### Finding the biaxial strain in the (0001) plane that gives Sc2AlGaO6 (P-6m2) a chosen band gap

The task: find the biaxial strain in the (0001) plane at which Sc2AlGaO6 (P-6m2) has a band gap of 3.084 eV, to within 0.009 eV. We compute with PW91 in VASP 6.6.1. Only -3.6, -2.4, -1.2 and 0 % are available as settings for the runs.

The first run, at 0 %, gives 3.025 eV.
Since the first run sits at the end of the range and falls short, the next step goes the only way left. We try −2.4 % and obtain 3.105 eV.
The runs at −2.4 % and 0 % bracket the target. We try −1.2 % in between and obtain 3.062 eV.
Between the neighbouring settings −2.4 % and −1.2 % the result passes the target 3.084 eV, but neither run lands within the tolerance. Of the two, −2.4 % gives the closer value, 3.105 eV. Interpolating linearly, we place the target at roughly −1.8 %.